Finding the pressure that gives NaMgF3 (cubic perovskite) its target minimum direct gap

The question for NaMgF3 (cubic perovskite) is at which pressure its minimum direct gap reaches 6.93 eV, within 0.08 eV. We answer it with PBE calculations in the unnamed plane-wave code. The settings available for runs are -2, -1, 0, 3, 7, 15, 30, 50 and 100 GPa, and only those.

Our first run is at -1 GPa. It comes out at 6.29 eV. Too low so far. One run is not enough to know which way to go, so a second one at 7 GPa follows, giving 6.79 eV. That moved toward the target but fell short, so we push on to 15 GPa and get 7.17 eV. Neither 7 GPa nor 15 GPa gets within the tolerance, although the target of 6.93 eV lies between their results. The closer of the two is 7 GPa (6.79 eV). Drawing a straight line between them, the target would be reached at roughly 9.9 GPa.